The question is at which biaxial strain in the (11-20) plane the volume per atom of MgGaAu2 (P6_3/mmc) reaches 18.27 Å³, within 0.01 Å³. I answer it with WC calculations in SIESTA. Runs are available only at 0, +0.5, +1 and +1.5 %.

At 0 % the result is 18.10 Å³.

Status: the value is too low. From physics, stretching a crystal usually gives it more volume. I therefore ran +1 % next, which returned 18.27 Å³.

This value is acceptable, and I stopped the search.